Calculations with r2SCAN in GPAW 26.7.0 are used to determine the pressure at which Ge3Te2Se (C2/m) has a lattice parameter a of 7.081 Å, within 0.007 Å. Calculations are available only at 0, 1, 2, 3 and 4 GPa, so the question can be answered only for these settings.

The search begins at 0 GPa, where the result is 7.157 Å.

It is known that pressure usually shortens the lattice parameters. With the current value too high, the search therefore continues at 2 GPa, where the result is 7.079 Å. Since the target of 7.081 Å is met within the tolerance, the search stops here.